**ZnIn4CdSe8 (C2): volume per atom against strain along [001] under uniaxial stress**

We search for the strain along [001] under uniaxial stress that brings the volume per atom of ZnIn4CdSe8 (C2) to 28.24 Å³. The tolerance is 0.01 Å³. All runs use PET-MAD-S 1.6 in UPET 0.3.1. Runs are possible only at -1, -0.5, 0, +0.5 and +1 %.

The first run, at 0 %, gives 28.31 Å³. So far the result is too high. Since stretching a crystal usually gives it more volume, the next run uses −1 %. The result is 28.17 Å³. Drawing a straight line through the last two results gives about −0.50 %. The nearest setting we can use is −0.5 %. There the value is 28.24 Å³. The target of 28.24 Å³ is reached at −0.5 %, where the value is 28.24 Å³.

The table below lists all runs in the order they were made.

```json
[
  {"strain (%)": 0, "volume per atom (Å³)": 28.31},
  {"strain (%)": -1, "volume per atom (Å³)": 28.17},
  {"strain (%)": -0.5, "volume per atom (Å³)": 28.24}
]
```